# Target mean nearest-neighbour distance for BAs (zinc blende): search over share of As replaced by N

At which share of As replaced by N does the mean nearest-neighbour distance of BAs (zinc blende) come to 1.5403 Å, within 0.0200 Å? Calculations with LDA in CP2K 2026.2 are used to answer this. Runs can be performed at 0, 25, 50, 75 and 100 %, and at no other setting.

A first calculation at 50 % gives 1.7569 Å.

The value is too high. One run does not indicate the direction, so a second run follows at 100 %, giving 1.5516 Å. This meets the target within the tolerance. In total, two runs were needed.